**Search for a given mean nearest-neighbour distance among crystals of space group Imm2**

The target is a mean nearest-neighbour distance of 2.0162 Å, within 0.0300 Å, among 8 crystals of space group Imm2. Each candidate is calculated in turn with PBE, using CP2K. The table lists the candidates with their known mean atomic masses.

```
candidate   mean atomic mass (u)
BaSrTi2O6                     42
Si3Ge2Sn                      58
AlNiCu                        50
Ti2TaVMo2                     87
HfSi2GeO8                     36
Sc2GeTe3Se                    89
Al2GaAs3                      58
Ge9Pb                         86
```

The choice is guided by earlier results for crystals of space group Imm2: those with a higher mean atomic mass mostly have a larger mean nearest-neighbour distance.

Starting with Ti2TaVMo2 gives 2.7162 Å. With the result too high, BaSrTi2O6 is chosen for its lower mean atomic mass of 42 u. It returns 2.0605 Å. Linear estimate: a mean atomic mass near 39 u. The closest remaining candidate is HfSi2GeO8, at 36 u, with a result of 1.8188 Å. For a target of 2.0162 Å, the results and the search rule narrow the mean atomic mass to the range from 36 u to 42 u. No remaining candidate lies in that range. The nearest value found belongs to BaSrTi2O6: 2.0605 Å.